At which share of Ba replaced by Sr does the band gap of BaO2 (I4/mmm) come to 2.11 eV, within 0.04 eV? Calculations with PBEsol, run in Quantum ESPRESSO, are used to answer this. Only the settings 0, 25, 50, 75 and 100 % can be used for runs.

The first run is made at 25 %. Result: 2.27 eV. This is too high. With one run, the direction is not yet known, so a second run is made at 75 %, giving 2.62 eV. A straight line through the two latest results meets the target at about 2 %. The setting 0 % is taken as nearest and gives 2.09 eV. With this, the target of 2.11 eV is matched within the tolerance. The search ends here.